**Finding a crystal with the right transverse speed of sound among crystals of two elements**

Here there are 16 crystals of two elements, and the goal is the one whose transverse speed of sound comes to 2.45 km/s, within 0.07 km/s. Each candidate is calculated separately with PET-OMAD-S, using UPET 0.3.1.

From earlier calculations we already know the mean nearest-neighbour distance of each candidate, which is listed here:

| candidate | mean nearest-neighbour distance (Å) |
|---|---|
| NiRh3 (P-6m2) | 2.5736 |
| YNb (WC type) | 3.1664 |
| ScZn2 (I4/mmm) | 2.7012 |
| YMg (CsCl type) | 3.2542 |
| Au2Bi (cubic Laves) | 2.9669 |
| Ga6As (R-3m) | 2.4239 |
| TaC (zinc blende) | 2.0751 |
| MoAs (I4_1md) | 2.5364 |
| Li2Se (antifluorite) | 2.5753 |
| AgPb3 (Cu3Au type) | 3.3573 |
| Ag2F (CdI2 type) | 2.4511 |
| HgPd5 (P3m1) | 2.7475 |
| K3Sb (P6_3/mmc) | 3.5001 |
| InAg3 (Cu3Au type) | 2.9283 |
| GaP (R-3m) | 2.2852 |
| W3Mo4 (R3m) | 2.7163 |

Earlier results for crystals of two elements show that a larger mean nearest-neighbour distance mostly goes with a lower transverse speed of sound, and we use that to pick the next candidate.

The first candidate is AgPb3, with a transverse speed of sound of 0.83 km/s. We're below the target, so we pick Ag2F, whose mean nearest-neighbour distance of 2.4511 Å is smaller. That gives 1.68 km/s. Since that is too low, TaC, with a smaller mean nearest-neighbour distance of 2.0751 Å, is next. Result: 2.49 km/s. So the search stops here, since this crystal is the one we were after, found after three runs.